To pin down the biaxial strain in the (0001) plane at which GeSeS (P3m1) had a density of 4.805 g/cm³, within 0.006 g/cm³, a series of PBE+D3 runs was made in CP2K. Only a fixed set of settings was available for the simulations: -2.4, -1.6, -0.8 and 0 %.

The initial run was made at −1.6 % and gave 4.775 g/cm³. With the current value too low, the search drew on a basic fact: stretching a crystal usually lowers its density. Following it, the next run was made at −2.4 % and gave 4.809 g/cm³. This matched 4.805 g/cm³ closely enough, and the search was complete. Interpolated from the runs, the setting for exactly 4.805 g/cm³ came out at about −2.306 %.